### Finding a crystal with a chosen volume per atom among crystals of two elements

Using PBEsol+D3 in VASP 6.6.1, we calculate the volume per atom of 11 crystals of two elements one after the other until one of them comes within 0.9 Å³ of 34.1 Å³.

The table below lists the mean atomic mass of each candidate, which is already known.

```
candidate    structure  mean atomic mass (u)
SiC             P6_3mc                 20.05
TaN          NiAs type                 97.48
CsI          rock salt                129.91
LaRu2      cubic Laves                113.68
PtS2         CdI2 type                 86.40
GeI2         CdI2 type                108.81
ScGa3       Cu3Au type                 63.53
BN                 R3m                 12.41
GaP           wurtzite                 50.35
Mg3Hf             Pmm2                 62.85
ZnS        zinc blende                 48.72
```

Among crystals of two elements, a higher mean atomic mass mostly goes with a larger volume per atom, according to earlier results. This guided which candidate to try next.

The search begins with GaP. Its volume per atom is 19.8 Å³. The result is below the target. We therefore pick PtS2, whose mean atomic mass is higher at 86.40 u, and obtain 16.1 Å³. Here the result for PtS2 went against the trend in mean atomic mass, moving away from the target. We take this into account and continue. Since the value is too low, the next choice is CsI, with a higher mean atomic mass of 129.91 u. Its result is 56.2 Å³. A linear estimate from the last two results gives a mean atomic mass of about 105.93 u. The closest remaining candidate is GeI2, at 108.81 u. It gives 33.7 Å³. This is within the tolerance of the target value, so this crystal is the one we wanted and no further candidates need to be checked.